For Sc2SeO2 (I4/mmm), the pressure that brings the band gap to 1.661 eV within 0.006 eV was sought through calculations with r2SCAN in GPAW 26.7.0. Relaxation of the crystal structures had been carried out with PBEsol before these calculations. No settings other than 0, 3, 6 and 9 GPa can be used in the calculations.

At 0 GPa, the first calculation yielded 1.582 eV. With the first run placed at the end of the range and its value found to be too low, the settings on one side were excluded. The calculation at 6 GPa followed and gave 1.662 eV. The target of 1.661 eV was thus met within the tolerance, and no further runs were made.